The task is to identify, among 11 films that contain oxygen, a crystal whose electron affinity equals 5.18 eV within 0.10 eV. Calculations are performed with r2SCAN+D3(BJ) in VASP 6.6.1 for one candidate at a time. All calculations start from crystal structures that had been relaxed beforehand with PBE.

The following table lists the band gap of each candidate, as known from earlier calculations.

| candidate | crystal structure | film | band gap (eV) |
|---|---|---|---|
| GeO2(0001) | – | 10 Å, O at the surface | 3.846 |
| TeO2(001) | P2_12_12_1 | 17.6 Å | 3.331 |
| MgO(11-20) | P6_3/mmc | 8.8 Å | 3.596 |
| ZnO(110) | rock salt | 10.7 Å | 0.277 |
| Lu2O3(0001) | P-3m1 | 17.3 Å | 4.571 |
| CdSnO3(001) | Pnma | 5.6 Å | 1.262 |
| Ge5Se4O6(0001) | – | 10 Å, Se at the surface | 0.172 |
| Al2O3(0001) | R-3c | 17.5 Å | 5.582 |
| SiO2(100) | rutile | 8.5 Å | 5.344 |
| SnSiO4(100) | I-4 | 8.0 Å | 3.590 |
| CdSO4(100) | Pmn2_1 | 13.2 Å | 3.393 |

Since earlier results for films that contain oxygen show a smaller electron affinity mostly accompanying a larger band gap, this relation serves as a guide in the search. The calculation for GeO2(0001), the first candidate, yields 4.86 eV. Because the last result is too low, we move to CdSO4(100), whose band gap of 3.393 eV is smaller. The calculation yields 4.62 eV. The calculation for CdSO4(100) does not follow the rule of thumb and leaves the value further from the target. The band gap is therefore not the sole factor, and the search continues. Since the result lies below the target, we turn to a crystal with a smaller band gap, namely TeO2(001) at 3.331 eV. It gives 3.90 eV. Against the expectation, the value for TeO2(001) lies further from the target, which shows that the band gap does not determine the outcome by itself. We proceed with the search. To raise the value toward the target, a crystal with a smaller band gap is chosen next: CdSnO3(001), at 1.262 eV, which gives 5.23 eV. With this value inside the tolerance, the crystal sought has been found, and the search ends after four runs.